Finding a crystal with a given ionisation energy among films that contain boron

The aim was to find, among 12 films that contain boron, one whose ionisation energy is 7.503 eV to within 0.100 eV, calculating candidates one after another with HSE06 in VASP 6.6.1. We took structures that had already been relaxed with PBEsol. Earlier calculations give the band gap of each candidate, listed below.

```
candidate         crystal structure                     film  band gap (eV)
AlGa2BAs4(11-20)               P3m1                    9.6 Å            1.5
NaBH4(001)                 P4_2/nmc                    8.7 Å            6.9
BN(11-20)                  wurtzite                    7.6 Å            5.4
BAs(110)                          –  12 Å, As at the surface            0.9
Al2BAs3(010)                      –  11 Å, As at the surface            1.2
Al2B2SbAs3(010)                  Cm                    9.3 Å            1.1
AlInBAs3(100)                  Imm2                    3.8 Å            1.3
B3BiSbAs(11-20)                P3m1                    3.7 Å            1.7
AlBP2(11-20)                    R3m                    3.5 Å            2.4
B6As(0001)                     R-3m                    7.9 Å            2.2
BP(10-10)                  wurtzite                    5.5 Å            1.7
AlBN2(11-20)                   P3m1                    7.1 Å            3.6
```

In earlier results for films that contain boron, the ionisation energy was mostly higher where the band gap was larger. The search uses this as a guide. For AlGa2BAs4(11-20), the first candidate, the ionisation energy is 5.393 eV. The result is under the target, so the next choice was NaBH4(001), with its larger band gap of 6.9 eV. It gives 7.680 eV. Too high, so a smaller band gap was needed next. BN(11-20), with a band gap of 5.4 eV, yields 7.524 eV. This lies within the tolerance around the target of 7.503 eV, so this crystal is the one sought, found after three runs.